**Search over pressure for a wanted density of TiN (rock salt)**

At which pressure does the density of TiN (rock salt) reach 5.707 g/cm³ within 0.007 g/cm³? Determined by calculations with GFN1-xTB in tblite 0.8.0. Calculations can be run at 0, 1.5, 3, 4.5 and 6 GPa and at no other settings.

The first run, at 0 GPa, gives 5.605 g/cm³. The result is too low, and pressure raises the density. The search therefore continues with 1.5 GPa, giving 5.640 g/cm³. A straight line through the last two runs reaches the target at about 4.4 GPa. The nearest available setting, 4.5 GPa, gives 5.709 g/cm³. The search is complete after three runs, as this result lies within tolerance.

All runs, in the order made:

\begin{tabular}{lr}
\hline
pressure (GPa) & density (g/cm³) \\
\hline
0 & 5.605 \\
1.5 & 5.640 \\
4.5 & 5.709 \\
\hline
\end{tabular}